We want to find the strain along [1-100] under uniaxial stress that brings the volume per atom of SiO2 (P6_422) to 14.142 Å³, give or take 0.009 Å³, using PBE in VASP. Runs can be done at -1.2, 0, +1.2 and +2.4 %, but not at any setting in between or beyond.

The first run, at 0 %, gives 14.026 Å³. Physics helps here: stretching a crystal usually gives it more volume. As the current value is too low, we move to +1.2 %. The result is 14.083 Å³. A straight line through the last two runs reaches the target at about +2.4 %. The nearest available setting is +2.4 %, which gives 14.139 Å³. That meets the target of 14.142 Å³. The search is complete after three runs.